### Value of the thickness of a film with (11-20) faces for a chosen surface energy in TiNbCN (R3m)

At which thickness of a film with (11-20) faces does the surface energy of TiNbCN (R3m) reach 2.55 J/m², within 0.02 J/m²? MACE-MPA-0 calculations in MACE answer this. Calculations are available only at the following settings: 4.6, 6.2, 7.7 and 9.3 Å.

Starting at 4.6 Å, the value comes out as 2.82 J/m².

A value that is too high at an extreme setting leaves one direction open. The search moves to 7.7 Å, which gives 2.50 J/m².

The target lies between the results at 4.6 Å and 7.7 Å, so the next run is at 6.2 Å. It gives 2.55 J/m².

The value falls inside the tolerance around the target, 2.55 J/m², and the search ends.